**Finding among crystals of two elements a crystal with a target mean nearest-neighbour distance**

Using SevenNet-l3i5 in SevenNet, we calculated the mean nearest-neighbour distance of one candidate at a time, looking among 12 crystals of two elements for a value of 2.046 Å within 0.030 Å.

The table below listed the candidates with their mean atomic mass, which was known before the search began.

```
candidate         mean atomic mass (u)
VAl (P4/mmm)                     38.96
Mg7Pd3 (Im-3m)                   48.94
Li3As (Fm-3m)                    23.94
ScB2 (P6/mmm)                    22.19
Al2Cu (I4/mmm)                   39.17
HfH2 (fluorite)                  60.17
CeSi (Pnma)                      84.10
Cu3Au7 (C2)                     156.94
CeB6 (Pm-3m)                     29.28
MnAu (CsCl type)                125.95
Ta3Ru2 (P4/mmm)                 149.00
Zr2Ir (I4/mcm)                  124.89
```

Among crystals of two elements, earlier results showed that the mean nearest-neighbour distance was mostly larger where the mean atomic mass was higher. The search followed this trend. We began with VAl and obtained 2.722 Å. Being too high, the result led to the choice of ScB2, a crystal with a lower mean atomic mass of 22.19 u, which yielded 2.054 Å. The value was close enough to 2.046 Å, and the search stopped with this crystal.